We search 9 crystals of space group Imm2 that contain sulfur for an effective hole mass of 0.391 mₑ, within 0.009 mₑ, calculating one candidate at a time with PBE in CP2K 2026.2.

The next table collects the minimum direct gap for each candidate, as found in earlier calculations.

| candidate | minimum direct gap (eV) |
|---|---|
| Zn3Cd4S7 | 1.21 |
| MgPb2SeS2 | 1.15 |
| Cd3TeSeS | 0.42 |
| Sc2GeTe2S2 | 0.87 |
| Na2Bi2SeS3 | 0.88 |
| Zn5Te2SeS2 | 0.98 |
| Zn3Hg2SeS4 | 0.37 |
| Ge3SnSe2S2 | 0.42 |
| Zn7Te2Se2S3 | 0.81 |

Among crystals of space group Imm2 that contain sulfur, a larger minimum direct gap mostly goes with a larger effective hole mass, according to earlier results. This guides our next pick.

The first candidate is Ge3SnSe2S2. It gives 0.140 mₑ.

The value is too low. Next comes MgPb2SeS2, whose minimum direct gap of 1.15 eV is larger, and it gives 0.361 mₑ.

That is too low, so we turn to a crystal with a larger minimum direct gap: Zn3Cd4S7, with 1.21 eV. It gives 0.388 mₑ.

That value matches the target, 0.391 mₑ, and the search ends after three runs.